Our aim is to find the strain along [001] under uniaxial stress at which Ge (diamond) has a density of 5.01 g/cm³, within 0.01 g/cm³. To this end we carry out a series of PBE calculations in GPAW. Here the choice is limited: a run can be performed at -2, -1, 0, +1 and +2 %, and at no other setting.

We begin at 0 %, where the calculation yields 5.03 g/cm³.

To correct a value that is too high, we use the fact that stretching a crystal usually lowers its density. It points to +1 % as the next setting, for which we find 5.01 g/cm³. This meets the target of 5.01 g/cm³ within the tolerance, which brings the search to an end.